## HfN (rock salt): Young's modulus controlled by share of Hf replaced by Zr

Calculations with PBEsol, carried out in VASP, are used to find the share of Hf replaced by Zr that brings the Young's modulus of HfN (rock salt) to 406 GPa, within 1 GPa. The data cover the settings 0, 25, 50, 75 and 100 % and no others.

The first run, at 100 %, gives 399 GPa.

Too low a value at the very first setting, which lies at one end of the range, leaves settings on one side only. Of these, 75 % is tried next and gives 406 GPa. That result meets the target of 406 GPa within the tolerance, so no further runs are needed.